# Which biaxial strain in the (001) plane gives the wanted volume per atom for ZrSi2O6 (C222)

Target: a volume per atom of 17.71 Å³ for ZrSi2O6 (C222), within 0.02 Å³. The setting to vary is the biaxial strain in the (001) plane. All runs use PBE in VASP. Only 0, +1.2, +2.4 and +3.6 % can be used. Other settings are not available for runs.

The opening run uses 0 %. It yields 17.45 Å³. The value so far is too low. It is known that stretching a crystal usually gives it more volume. The next setting is therefore +1.2 %. It gives 17.59 Å³. The last two runs suggest, on a straight line, a setting of about +2.2 %. The nearest available one is +2.4 %. At +2.4 %, the value is 17.72 Å³. The result meets the target of 17.71 Å³ within the tolerance. The search stops after three runs.